For HfTiSi2Ge2 (C2), we search for the strain along [001] under uniaxial stress that gives a volume per atom of 16.23 Å³ within 0.02 Å³. The calculations use PBE in VASP 6.6.1. Only the settings -1.6, -0.8, 0, +0.8 and +1.6 % are open to calculation.

The first run, at 0 %, gives 16.17 Å³. The current result is too low. It is known that stretching a crystal usually gives it more volume. The search accordingly steps to +1.6 %, where the value becomes 16.32 Å³. From a linear estimate through the last two runs, the target lies at about +0.64 %. The closest setting we can use is +0.8 %, which gives 16.24 Å³. The result meets the target within the tolerance, and the search stops after three runs.